I want to find the biaxial strain in the (010) plane at which NiSi (Pnma) has a volume per atom of 11.94 Å³, to within 0.01 Å³. The runs use PET-MAD-S 1.6 in UPET. For reference, the settings that can be run are -2.4, -1.6, -0.8 and 0 %. Values in between cannot be computed directly.

First run: at -2.4 %, the value is 11.76 Å³. So far the result is too low. It is known that stretching a crystal usually gives it more volume. That points to -1.6 % as the next setting, and it gives 11.82 Å³. A straight line through the last two runs reaches the target at about 0.00 %. The nearest available setting is 0 %, which gives 11.94 Å³. The result is within the tolerance, so no further runs are needed. The search took three runs in total.